This section follows a search for the biaxial strain in the (0001) plane that gives TiO2 (P3_221) an in-plane stress of -0.44 GPa, within 0.10 GPa, the in-plane stress being calculated with PET-OMAD-S in UPET. Only the settings -1.6, -0.8, +0.8 and +1.6 % are open to calculation, which means that the value in question has to be located within this fixed set.

The first run, at -1.6 %, gives -1.00 GPa.

It is known that more stretching needs more tensile stress. With the current value too low, this fixes the side on which the search must continue, and the run with -0.8 % returned -0.50 GPa. That is close enough to -0.44 GPa, so no further run is needed.